To find the shear strain between [11-20] and [1-100] for which the band gap of SiGe3 (R-3m) is 0.59 eV (within 0.02 eV), I ran a series of LAK calculations in VASP. All calculations used structures that had previously been relaxed with PBE. Only 0, +1.5, +3 and +4.5 % can be used as settings.

Starting at 0 %, I obtain 0.87 eV. First run: an extreme setting, and the value is too high. There is nothing further out in that direction, so the search moves the other way. +3 % gives 0.59 eV. This is within the tolerance of the target, so I stopped the search here.